I search for the biaxial strain in the (001) plane that gives TaNbAl2O8 (Cm) a density of 5.440 g/cm³ (tolerance 0.006 g/cm³), calculating with PET-MAD-S 1.6+D3(BJ) in UPET 0.3.1. My calculations are restricted to -3, -2, -1 and 0 %, so the answer has to come from those runs.

Starting point: 0 %, giving 5.342 g/cm³. Stretching a crystal usually lowers its density. With the current value too low, that points me to -1 %, and the run there gives 5.387 g/cm³.

Drawing a straight line through the last two results, I expect the target near -2.2 %. I run the closest setting, -2 %, and get 5.428 g/cm³. That moved the right way but not far enough, so I go further, to -3 %. It gives 5.459 g/cm³. Search finished with no setting inside the tolerance. -3 % and -2 % sit next to each other and their results enclose 5.440 g/cm³. The better of the two is -2 %, giving 5.428 g/cm³. A straight line through both results crosses 5.440 g/cm³ at about -2.4 %.